### On the elastic constant C33 of crystals of three elements and the choice of a crystal with a set value

Which of 12 crystals of three elements comes to an elastic constant C33 of 187.1 GPa, within 10.0 GPa, was determined through successive PET-OMat-S calculations in UPET 0.3.1, one candidate per run.

Values of the mean nearest-neighbour distance from earlier calculations are available for all candidates and are given in the table.

\begin{tabular}{lrr}
\hline
candidate & structure & mean nearest-neighbour distance (Å) \\
\hline
Al2B3As5 & R3m & 2.179 \\
TiMoC & P3m1 & 2.116 \\
CuAg2Rh & P4/mmm & 2.743 \\
SrZn2Si2 & P-3m1 & 2.630 \\
In6PN5 & P3m1 & 2.216 \\
MgGeN2 & P-6m2 & 2.047 \\
AlGa5As6 & R3 & 2.486 \\
LiInTe2 & P-4m2 & 2.782 \\
PdPt2Sn6 & P-3m1 & 2.827 \\
Nb4CN4 & I4/m & 2.126 \\
Nb2Ru9Mo & P4/mmm & 2.723 \\
Hf6Ga2Re & P-62m & 2.826 \\
\hline
\end{tabular}

In earlier results for crystals of three elements, the elastic constant C33 mostly falls as the mean nearest-neighbour distance rises, and this relation guided which candidate came next. The first candidate is LiInTe2, whose elastic constant C33 comes out as 30.7 GPa. The result lies below the target, and the search moves to a smaller mean nearest-neighbour distance. For AlGa5As6 (2.486 Å) the calculation yields 134.6 GPa. This is too low, so a crystal with a smaller mean nearest-neighbour distance is taken next: In6PN5, with a mean nearest-neighbour distance of 2.216 Å. It gives 183.4 GPa. Its result meets the target of 187.1 GPa within the tolerance, which identifies it as the crystal sought.